A hunt through crystals of space group P4mm that contain platinum for a given density of states near the Fermi level

There are 13 crystals of space group P4mm that contain platinum to choose from. We want one with a density of states near the Fermi level of 1.33 states/eV per atom, give or take 0.04 states/eV per atom. Each candidate is calculated in turn with PBEsol in FLEUR MaX-R8.1. The mean atomic mass of every candidate is already known. The table lists it.

| candidate | mean atomic mass (u) |
|---|---|
| AlAg2Pt2As | 118 |
| Mn2Ni3Pt3 | 109 |
| PtRhRu2 | 125 |
| Al3PtRhIr | 95 |
| CoNi3Pt4 | 127 |
| MnFeNiPt | 91 |
| Cu2PtRh | 106 |
| Al3PtRhRu | 80 |
| MnFe6PdPt2 | 89 |
| PdPtIrSi3 | 96 |
| Ni3Pd2Pt3 | 122 |
| Al3NiPtIr | 88 |
| CoPtSiGe | 89 |

For crystals of space group P4mm that contain platinum, earlier results point one way. When the mean atomic mass is higher, the density of states near the Fermi level is mostly higher too. That helps decide which candidate to try.

1. The first candidate is CoPtSiGe. Its density of states near the Fermi level comes out at 0.66 states/eV per atom.
2. Too low. AlAg2Pt2As has a higher mean atomic mass, namely 118 u, so it comes next. It gives 0.55 states/eV per atom.
3. The rule of thumb fails for AlAg2Pt2As. Its result lies further off. Clearly the mean atomic mass is not the only factor, so the search goes on. To bring the value up, we need a higher mean atomic mass. CoNi3Pt4 has 127 u and gives 1.34 states/eV per atom.

So the search has found its crystal. It took three runs.